For SiSnPb4 (P3m1), the pressure is sought at which the mean nearest-neighbour distance equals 2.836 Å to within 0.005 Å. The mean nearest-neighbour distance is calculated with optB88-vdW using CP2K 2026.2. No settings other than 0, 1.5, 3 and 4.5 GPa could be computed in this series.

At 0 GPa, the result was 2.880 Å.

It is known that pressure usually brings the atoms closer together. As the present value is too high, the search moved to 1.5 GPa, which gave 2.839 Å. The target is thus met within the tolerance, and the search concludes.